This entry tracks a search over biaxial strain in the (001) plane for W2MoO9 (Cmmm). The target is a volume per atom of 15.872 Å³ within 0.040 Å³, and each run uses PBEsol in Quantum ESPRESSO. Only 0, +1, +2 and +3 % are available as settings for the runs.

At 0 %, the first calculation returns 14.994 Å³. Result too low at this point. It is known that stretching a crystal usually gives it more volume. Following that, +2 % was tried and gave 15.565 Å³. A straight line through the last two runs reaches the target near +3.1 %. The nearest available setting is +3 %, which gives 15.854 Å³. That is within tolerance, so the search stops here.